For CrWMo6N8 (Pm), we want to find the biaxial strain in the (001) plane at which the in-plane stress comes to 13.391 GPa, within 2.000 GPa. We answer this with calculations using LDA in VASP 6.6.1. Before we look for an answer, keep in mind that calculations can only be run at a fixed set of settings, namely -2, -1, +1 and +2 %.

As a starting point we choose −1 %, and the calculation gives −8.097 GPa. At this point the result is too low. Here a basic fact helps us: more stretching needs more tensile stress. Following it, we choose +1 % for the next run and obtain 7.515 GPa. A straight line through the last two runs reaches the target at about +1.8 %. The nearest setting available is +2 %, and it gives 14.254 GPa. Because this is within the tolerance, the search is finished after three runs.